# Matching a required lattice parameter a among crystals with the rock-salt structure

The task is to find, among 11 crystals with the rock-salt structure, one with a lattice parameter a of 4.34 Å within 0.08 Å. Candidates are calculated one by one with PBE+D3 in CP2K 2026.2.

The mean atomic mass of the candidates, known in advance, is listed below.

```
candidate  mean atomic mass (u)
LaAs                      106.9
BaO                        76.7
MgS                        28.2
InTe                      121.2
BP                         20.9
LiF                        13.0
CdS                        72.2
AgF                        63.4
RbCl                       60.5
SrSe                       83.3
LuS                       103.5
```

Earlier results for crystals with the rock-salt structure show that those with a higher mean atomic mass mostly have a larger lattice parameter a. This guides the choice among the candidates.

For the first candidate, InTe, the lattice parameter a comes out as 6.25 Å.

To lower the result, a crystal with a lower mean atomic mass is taken: MgS (28.2 u). Its result is 5.20 Å.

This is too high, so the next candidate has a lower mean atomic mass: LiF, at 13.0 u. It gives 4.00 Å.

A straight line through the two latest results gives about 17.3 u for the mean atomic mass. The nearest candidate left, BP at 20.9 u, gives 4.29 Å.

The result lies within the tolerance, so this crystal is the one sought. The search took four runs.